# Locating a desired elastic constant C12 among crystals with the rock-salt structure

This section looks among 9 crystals with the rock-salt structure for one whose elastic constant C12 lies within 5 GPa of 121 GPa. Each candidate was calculated in turn with r2SCAN+SOC in the unnamed code. The table below lists the mean nearest-neighbour distance of each candidate, taken from earlier calculations.

| candidate | mean nearest-neighbour distance (Å) |
|---|---|
| InN | 2.33 |
| InAs | 2.84 |
| SnSe | 3.01 |
| SnS | 2.90 |
| InSb | 3.05 |
| InP | 2.75 |
| NbN | 2.21 |
| SnTe | 3.18 |
| NbC | 2.24 |

For crystals with the rock-salt structure, earlier results indicate that the elastic constant C12 is mostly lower where the mean nearest-neighbour distance is larger. I chose the candidates accordingly. I began with NbN, which gave 148 GPa. To bring the value down, I chose InN, whose mean nearest-neighbour distance is larger at 2.33 Å. Its result was 132 GPa. As the result was above the target, the next candidate needed a larger mean nearest-neighbour distance. InP, with 2.75 Å, gave 46 GPa. The search ended without a match. From the results so far and the rule that guided the search, the wanted crystal should have a mean nearest-neighbour distance between 2.33 Å and 2.75 Å, yet none of the untried candidates falls in that range. The closest result was that of InN, at 132 GPa.